Crystals that contain molybdenum: a search on density of states near the Fermi level

Question: which of 12 crystals that contain molybdenum has a density of states near the Fermi level of 0.406 states/eV per atom, within 0.040 states/eV per atom? We calculate the density of states near the Fermi level one candidate at a time, using MS1 in VASP.

The table below gives the known mean atomic mass of each candidate.

<table>
<tr><th>candidate</th><th>mean atomic mass (u)</th></tr>
<tr><td>MoP (WC type)</td><td>63</td></tr>
<tr><td>RuMo (Pmma)</td><td>99</td></tr>
<tr><td>CoMo (Pmma)</td><td>77</td></tr>
<tr><td>MoP2 (C2/m)</td><td>53</td></tr>
<tr><td>MoP2 (Cmc2_1)</td><td>53</td></tr>
<tr><td>Ti2GaMo (P4/mmm)</td><td>65</td></tr>
<tr><td>MoP (NiAs type)</td><td>63</td></tr>
<tr><td>Ti2CuMo (P4/mmm)</td><td>64</td></tr>
<tr><td>IrMo (Pmma)</td><td>144</td></tr>
<tr><td>MoP (rock salt)</td><td>63</td></tr>
<tr><td>NbMoSi4 (C2/m)</td><td>50</td></tr>
<tr><td>PtMo3 (Pm-3n)</td><td>121</td></tr>
</table>

We pick candidates using earlier results for crystals that contain molybdenum. In that group, mean atomic masses and densities of states near the Fermi level mostly rise together.

The search begins with NbMoSi4, which gives 0.271 states/eV per atom. Too low. We move to a higher mean atomic mass and try MoP (WC type) (63 u). The result is 0.371 states/eV per atom. This crystal meets the target of 0.406 states/eV per atom within the tolerance. We stop here, after two runs.